### Screening crystals that contain nickel for a target density

Which of the 15 crystals that contain nickel has a density of 7.22 g/cm³, to within 0.20 g/cm³? The density is calculated for one candidate at a time with PET-OMat-S in UPET.

The table below gives the known mean atomic mass of every candidate.

```
candidate	structure	mean atomic mass (u)
NiSe	P4_2/mmc	68.83
In2Ni3Cu3	R-3m	74.54
Co2Ni	Cm	58.85
NiIr3Si2Ge2	Pm	104.60
Li2InNi	F-43m	46.85
Ni4SiGe	P-6m2	55.91
Cr5Ni	Cmmm	53.11
Al2Ni4BiSb	Pm	77.43
Ni2AuSn	F-43m	108.27
CoNi2Cu3Rh2	Fmm2	71.60
CoNi3H4	Pm-3m	29.88
CoNi2PdPt	Pm	95.56
MnCo4Ni3	P-4m2	58.34
MnFeNi2Ge2	P-3m1	62.24
FeNi4	C2/m	58.12
```

The choice of candidate is guided by earlier results for crystals that contain nickel: in these, the mean atomic mass and density mostly rise together, so a higher mean atomic mass points to a higher density.

The first candidate is NiIr3Si2Ge2, with a calculated density of 11.72 g/cm³. The result lies above the target. We therefore move to a lower mean atomic mass and try Ni4SiGe (55.91 u), which gives 8.15 g/cm³. Drawing a straight line through the two most recent results points to a mean atomic mass near 43.23 u. We therefore try Li2InNi (46.85 u) and obtain 5.25 g/cm³. A linear estimate from the last two results suggests a mean atomic mass of roughly 53.00 u. The nearest remaining candidate is Cr5Ni, at 53.11 u, which yields 7.68 g/cm³. The search ends here without a match. On the basis of the results so far and the rule guiding the search, the wanted crystal should have a mean atomic mass between 46.85 u and 53.11 u, but none of the candidates not yet calculated falls in that range. The closest result was that of Cr5Ni, at 7.68 g/cm³.